The aim is to find the biaxial strain in the (010) plane at which TiO2 (Pbcn) has a density of 4.284 g/cm³ within 0.010 g/cm³, using PET-MAD-S 1.6 calculations in UPET 0.3.1. Runs are available only at -3, -1.5, 0, +1.5 and +3 %.

The search starts at 0 %, where the value is 4.325 g/cm³. The result so far is too high. Since stretching a crystal usually lowers its density, the next run uses +3 %, which gives 4.188 g/cm³. A linear estimate from the last two runs puts the target near +0.9 %. The closest setting available is +1.5 %, and it yields 4.257 g/cm³. The search ends without a match. Results for 0 % and +1.5 %, adjacent settings, lie on either side of 4.284 g/cm³, both outside the tolerance. The nearest is +1.5 % at 4.257 g/cm³. Interpolating linearly gives about +0.9 %.